**Finding the pressure that gives BaCrSb2 (I4/mmm) a chosen mean nearest-neighbour distance**

For BaCrSb2 (I4/mmm), the mean nearest-neighbour distance is to reach 2.998 Å, within 0.005 Å. The pressure needed for this is found with PBE calculations in VASP. The available runs are limited to 0, 2, 4 and 6 GPa.

The first setting is 0 GPa. It gives 3.039 Å. So far the value is too high. It is known that pressure usually brings the atoms closer together. The search therefore moves to 2 GPa, which gives 3.000 Å. This is within the tolerance. The search ends here.